### Which of the crystals that contain platinum has the wanted Young's modulus

Among 14 crystals that contain platinum, we look for one with a Young's modulus within 9.0 GPa of 165.9 GPa. Calculations with MACE-MPA-0 in MACE are run for one candidate at a time. We begin from earlier calculations, which give the following volume per atom for the candidates.

```
candidate       structure  volume per atom (Å³)
TiAlCuPt            F-43m                  14.6
VNiPt              P4/mmm                  15.2
HgPt2Te3            P-3m1                  26.2
Co3Ni3Pt2            C2/m                  12.4
GaIn3Pt2            P-4m2                  21.7
GaInPt4             P-6m2                  16.3
MnPdPtRu             Pmmm                  14.7
Co2Ni5Pt             Cmmm                  11.6
FeCoPt               C2/m                  13.2
NiPd3Pt2Si3            Pm                  14.0
Nb2Co3Pt3           P-4m2                  14.2
Mn3Ni8Pt             C2/m                  11.9
In2Pt        antifluorite                  22.7
Al5Co2PtRu2          P4mm                  13.0
```

Among crystals that contain platinum, a larger volume per atom mostly goes with a lower Young's modulus, according to earlier results. We use this to choose the next candidate. Our first choice is VNiPt, and its Young's modulus is 61.3 GPa. Too low. A smaller volume per atom should help, so the next candidate is Co2Ni5Pt, with a volume per atom of 11.6 Å³. It gives 272.2 GPa. A linear estimate based on the last two results points to a volume per atom of about 13.4 Å³. We take FeCoPt, whose volume per atom of 13.2 Å³ is closest among those left, and get 199.5 GPa. A straight line through the last two results puts the target at a volume per atom of about 13.9 Å³. Among the remaining candidates, NiPd3Pt2Si3 comes nearest, with 14.0 Å³, and gives 137.2 GPa. To summarize the outcome: the wanted crystal should have a volume per atom between 13.2 Å³ and 14.0 Å³, judging by the results and by the rule used throughout. None of the untried candidates lies there, so the search stops without a match. For reference, the closest value is 137.2 GPa, found for NiPd3Pt2Si3.